Our question is this: which biaxial strain in the (001) plane brings the strain normal to the plane of MgS (rock salt) to 1.11 %, to within 0.10 %? To find out, we run calculations with LDA in VASP. One practical point before we go on: calculations can be done only at -2, -1, +1 and +2 %.

Our first run is at -1 %. It gives 0.53 %. The current result is too low. We can use what we know, namely that a crystal that is stretched in a plane usually gets thinner across it, to pick -2 % as the next setting. It gives 1.08 %. This result is within the tolerance, and we are done after two runs.